GeSb2Te2Se2 (R-3m): mean nearest-neighbour distance against pressure

Aim: find the pressure at which GeSb2Te2Se2 (R-3m) has a mean nearest-neighbour distance of 2.889 Å, within 0.001 Å, using r2SCAN in VASP. Calculations can be done at 0, 0.5, 1 and 2 GPa and at no other settings.

A first run at 0 GPa yields 2.893 Å.
Pressure usually brings the atoms closer together. With the current value too high, the next setting is 0.5 GPa, which yields 2.889 Å.
The result is within tolerance, which ends the search after two runs.